The goal is a minimum direct gap of 1.5 eV, to within 0.1 eV, among 8 crystals that contain gallium. Candidates are calculated one after another with PBE0 in PySCF. Structures were relaxed beforehand with r2SCAN.

The mean atomic mass of each candidate, known beforehand, is listed below.

```
candidate,structure,mean atomic mass (u)
AlGaInN3,P3m1,42.3
AlGaIn2Sb4,P-4m2,101.7
Ga4SbAsP2,P-42m,67.2
Al2GaAs3,P3m1,58.1
AlGaInAs3,P3m1,72.7
AlGaInP3,P3m1,50.7
AlGaCu2O4,P-3m1,36.0
AlGaInSb3,P3m1,96.1
```

The mean atomic mass serves as a guide here, since earlier results for crystals that contain gallium show that a higher mean atomic mass mostly comes with a smaller minimum direct gap. The first candidate is AlGaIn2Sb4, with a minimum direct gap of 1.3 eV. Below the target. Next is AlGaInSb3, whose mean atomic mass is lower at 96.1 u, with a result of 1.0 eV. The result for AlGaInSb3 moved away from the target, against the rule of thumb, so the mean atomic mass is not all that matters. Since that is too low, AlGaInAs3, with a lower mean atomic mass of 72.7 u, is next. Result: 1.5 eV. This is the crystal that was looked for. Total: three runs.